The aim was to find which of 8 crystals that contain silicon has a band gap of 2.8 eV to within 0.1 eV. Candidates were calculated one after another with VASP at the HSE06 level. Prior to these calculations, all structures were relaxed at the r2SCAN level.

The following table gives the known mean atomic mass for each candidate.

| candidate | structure | mean atomic mass (u) |
|---|---|---|
| AlAgSiTe3Se | P1 | 89 |
| Zr2HfSiO8 | C222 | 43 |
| TiSi3O8 | Cmmm | 22 |
| GaAgSiSe4 | I-4 | 75 |
| MnSiO3 | R-3 | 26 |
| Si3Sn | Fm-3m | 51 |
| La3AgSiS7 | P6_3 | 65 |
| Si2GeSnO8 | P3 | 31 |

Earlier results for crystals that contain silicon show that those with a higher mean atomic mass mostly have a smaller band gap. This trend was used to guide the choice of candidates.

A value of 4.9 eV was obtained for the first candidate, Si2GeSnO8. The value being above the target, the next candidate was La3AgSiS7, which has a higher mean atomic mass (65 u). It gave 2.8 eV. Agreement within the tolerance was thereby obtained, and the search among the crystals was ended after two runs.